Finding the biaxial strain in the (0001) plane that gives MgCd2Te3 (P3m1) a set density

The task: find the biaxial strain in the (0001) plane that gives MgCd2Te3 (P3m1) a density of 5.08 g/cm³, within 0.01 g/cm³. We calculate with PBEsol in GPAW 26.7.0. Our data set gives results at -1, 0, +1 and +2 % only.

At 0 % the calculation gives 5.19 g/cm³. Here stretching a crystal usually lowers its density. Our result is too high, so +1 % is the sensible next step. It yields 5.13 g/cm³.

The linear estimate from the last two runs is about +1.8 %. The nearest setting we can use is +2 %. The result is 5.08 g/cm³. The search ends here. +2 % gives 5.08 g/cm³, which meets the target of 5.08 g/cm³.